## Finding the pressure for a target maximum atomic spin moment in CaMn2Sb2 (P-3m1)

The task is to find the pressure that gives CaMn2Sb2 (P-3m1) a maximum atomic spin moment of 4.19 μB. The result may differ from the target by 0.01 μB. Each run uses r2SCAN in the unnamed code. Runs can be carried out at 0, 2, 4 and 6 GPa and at no other settings.

At 0 GPa, the first run gives 4.24 μB. With the starting setting at the edge of what is available and its result above the target, the search can only proceed in one direction. It moves to 4 GPa, where the calculation returns 4.14 μB. The last two runs define a straight line. That line meets the target at about 2.0 GPa. The next run is at the nearest available setting, 2 GPa, and gives 4.19 μB. The result lies within the tolerance. The search took three runs in total.